**A crystal with the target mean nearest-neighbour distance among crystals of space group Cmmm**

This entry records a search among 9 crystals of space group Cmmm for a mean nearest-neighbour distance of 2.572 Å, within 0.030 Å. I run PET-OMAD-S in UPET 0.3.1 for one candidate at a time. I already have the mean atomic mass for all candidates, as follows.

| candidate | mean atomic mass (u) |
|---|---|
| NbBiO4 | 61.0 |
| Na3BiSe4 | 74.2 |
| HfTi3O8 | 37.5 |
| WMoO5 | 51.4 |
| TaVAl6 | 49.2 |
| TaWSi4 | 79.5 |
| Al3Pd5 | 76.6 |
| WMoO6 | 47.0 |
| SrLaCu4Si4 | 59.3 |

Earlier results for crystals of space group Cmmm show that those with a higher mean atomic mass mostly have a larger mean nearest-neighbour distance. I use this to guide the choice.

For HfTi3O8, the first candidate, I get 1.957 Å. Too low, so I move to a higher mean atomic mass and pick SrLaCu4Si4 (59.3 u). The result is 2.551 Å. The result is close enough to 2.572 Å, which makes this the crystal I was after.